Target: a band gap of 7.56 eV for CaLiAlF6 (P-31c), within 0.01 eV. Setting: biaxial strain in the (0001) plane. Method: PBE+D3(BJ) in SIESTA. All geometries had been optimized with PBE before this work. Calculations are available only at -1, 0, +1 and +2 %.

Run one uses 0 % and gives 7.60 eV. Too high so far. With one run, the way is unclear. We test -1 %, which gives 7.66 eV. The last two runs suggest, by a straight line, about +0.7 %. The closest setting we can use is +1 %. It yields 7.53 eV. Between the neighbouring settings 0 % and +1 %, the result passes through the target of 7.56 eV. Neither setting is within the tolerance. The nearest result is 7.53 eV at +1 %. By linear interpolation, the target would be reached at about +0.6 %.